Search over share of Os replaced by Ru for a chosen volume per atom of OsSi (CsCl type)

Runs with LDA in ABINIT are used to find the share of Os replaced by Ru at which OsSi (CsCl type) reaches a volume per atom of 12.29 Å³. A deviation of up to 0.02 Å³ is accepted. Calculations are available only at 0, 25, 50, 75 and 100 %.

The first run is at 0 %. It gives 12.42 Å³. The first run used an extreme setting. Its value was too high. Only settings on one side remain. The next run uses 50 %. It gives 12.28 Å³. The target of 12.29 Å³ is reached within the tolerance. The search ends after two runs. Interpolation between the runs puts exactly 12.29 Å³ at about 46.4 %.